**Biaxial strain in the (001) plane needed for a chosen strain normal to the plane in ZnIn2Se4 (I-4)**

The aim here is to find the biaxial strain in the (001) plane at which ZnIn2Se4 (I-4) has a strain normal to the plane of -0.923 %, to within 0.200 %. The runs were done with PET-OMAD-S in UPET 0.3.1. Calculations are available only at the following settings: -2, -1, +1 and +2 %.

At -1 %, the starting point, the result is 1.050 %. The value so far is too high. Since a crystal that is stretched in a plane usually gets thinner across it, the next setting to try is +2 %, which gives -2.100 %. A straight-line estimate through the last two runs lands at about +0.9 %. Since +1 % is the nearest available setting, that was run next, giving -1.047 %. That meets the target within the tolerance, which ends the search after three runs.